We determine the pressure at which the change in volume per atom of SnSeS (P3m1) reaches -8.2 % to within 0.3 %, using MACE-MPA-0+D3(BJ) calculations performed with MACE 0.3.16. The set of settings at which runs were possible comprises 1, 2, 3 and 4 GPa and no others.

At 4 GPa, the first result is -9.9 %. A result that is too low at the outermost setting leaves only one direction open. The subsequent run therefore used 2 GPa, for which the value was -6.0 %. A linear estimate from the last two runs gives about 3.1 GPa. The nearest setting that can be used is 3 GPa, yielding -8.2 %. This falls within the tolerance, and the search is accordingly concluded.